### A target maximum zone-centre phonon frequency without LO shift among crystals of space group Immm

Among 8 crystals of space group Immm, we look for a maximum zone-centre phonon frequency without LO shift of 863 cm⁻¹, within 30 cm⁻¹. Calculations with PBEsol in VASP handle one candidate at a time.

Each candidate's bulk modulus is already known from past calculations. The table gathers them in one place.

```
candidate  bulk modulus (GPa)
TaPd2                  233.65
Si3SnO8                256.14
NbPd2                  222.89
Al2InN3                225.29
Si2GeSnO8              247.73
AlGa2N3                242.91
Sr2PbO3                 76.36
VPd2                   222.65
```

Among crystals of space group Immm, a higher bulk modulus usually goes with a higher maximum zone-centre phonon frequency without LO shift. The search uses this as a guide. The first candidate is NbPd2. Its maximum zone-centre phonon frequency without LO shift comes out at 200 cm⁻¹. That is too low, so the next candidate should have a higher bulk modulus. The choice is Si3SnO8, whose bulk modulus is 256.14 GPa. It gives 912 cm⁻¹. Following a straight line through the last two points leads to a bulk modulus of about 253.85 GPa. Among the remaining crystals, Si2GeSnO8 is closest, at 247.73 GPa. It yields 878 cm⁻¹. This crystal is the one the search was looking for.